Crystals of space group Pmm2: search for a prescribed formation energy

From a set of 11 crystals of space group Pmm2, a crystal with a formation energy of -0.753 eV/atom is sought, with a tolerance of 0.040 eV/atom. The formation energy is computed for one candidate at a time using PBEsol in the unnamed plane-wave code. For all candidates, the mean nearest-neighbour distance has already been calculated. The values are collected below.

```json
[
  {"candidate": "In3Ag3BiSb", "mean nearest-neighbour distance (Å)": 2.91},
  {"candidate": "ZrHf2WSi4", "mean nearest-neighbour distance (Å)": 2.62},
  {"candidate": "Si5Ge3", "mean nearest-neighbour distance (Å)": 2.37},
  {"candidate": "Si5Pb3", "mean nearest-neighbour distance (Å)": 2.48},
  {"candidate": "WMoSiN", "mean nearest-neighbour distance (Å)": 2.25},
  {"candidate": "Si5Sn3", "mean nearest-neighbour distance (Å)": 2.47},
  {"candidate": "TaWMo2N4", "mean nearest-neighbour distance (Å)": 2.16},
  {"candidate": "Hf3SiGe2Sn2O16", "mean nearest-neighbour distance (Å)": 1.92},
  {"candidate": "ZnCdCu2O4", "mean nearest-neighbour distance (Å)": 2.10},
  {"candidate": "CdAg5Sn2", "mean nearest-neighbour distance (Å)": 2.93},
  {"candidate": "Al3InAsP3", "mean nearest-neighbour distance (Å)": 2.41}
]
```

In earlier results for crystals of space group Pmm2, those with a larger mean nearest-neighbour distance have mostly shown a higher formation energy. The search makes use of this relation when selecting candidates. The search begins with Hf3SiGe2Sn2O16. Its formation energy is calculated to be -2.426 eV/atom. Being below the target, this result points to a crystal with a larger mean nearest-neighbour distance. ZrHf2WSi4, whose mean nearest-neighbour distance is 2.62 Å, gives -0.396 eV/atom. From the last two results, a linear estimate indicates a mean nearest-neighbour distance of approximately 2.50 Å. The next candidate is therefore Si5Pb3 (2.48 Å), with the result 0.356 eV/atom. Contrary to expectation, the result for Si5Pb3 is further from the target. The mean nearest-neighbour distance alone does not account for the behaviour, and the search continues. Since the result exceeds the target, the next candidate should have a smaller mean nearest-neighbour distance. ZnCdCu2O4, at 2.10 Å, is selected and yields -0.741 eV/atom. This is the crystal that was sought, and the search concludes here.